**Finding the share of Ag replaced by Au that gives MgAgSb (half-Heusler) a chosen Young's modulus**

This section looks for the share of Ag replaced by Au at which the Young's modulus of MgAgSb (half-Heusler) comes to 50.60 GPa (to within 1.00 GPa). The calculations use PET-OMAD-S in UPET. Calculations can be run only at the following settings: 0, 25, 50, 75 and 100 %.

A first calculation at 0 % yields 42.32 GPa. With the first run already at an end of the range and its value too low, there was just one direction left to go. Moving that way to 25 % gave 45.30 GPa.

From the last two runs, a linear estimate places the target near 69 %. The run at 75 %, the nearest available, yields 55.51 GPa. A straight line through the last two runs reaches the target at about 51 %. The nearest available setting is 50 %, which gives 50.13 GPa. The value lies inside the tolerance, so the search finishes with four runs.